Candidates from crystals that contain silver for a given Fermi velocity

Question: which of 14 crystals that contain silver has a Fermi velocity of 9.069 ×10⁵ m/s, within 0.300 ×10⁵ m/s? The Fermi velocity is calculated for one candidate at a time, with PBEsol in GPAW.

From previous calculations, the volume per atom of each candidate is listed below.

```
candidate   structure  volume per atom (Å³)
KAg2Sb        Heusler                  22.5
AgMo           P4/nmm                  16.2
NbAg             Cmmm                  16.9
Ti2AgPd          Pmm2                  15.6
AgPt3      Cu3Au type                  15.3
NbAg           P4/nmm                  17.2
TiAlAgPd        F-43m                  15.3
CuAgSn2          Pmm2                  20.8
NiAgIr2          P4mm                  13.8
CuAg3      Cu3Au type                  15.5
TiGaAgPd        F-43m                  15.2
AlAgPtRu        F-43m                  14.6
ZnAg3      Cu3Au type                  16.0
TiAl2Ag         I-4m2                  16.0
```

Choice of candidate uses a trend from earlier results: among crystals that contain silver, those with a larger volume per atom mostly have a higher Fermi velocity.

Run 1 is NbAg (Cmmm). Result: 5.401 ×10⁵ m/s.

The result is below target. Next comes CuAgSn2, whose volume per atom is larger at 20.8 Å³, and it gives 9.268 ×10⁵ m/s.

This crystal fits the target, and the search ends after two runs.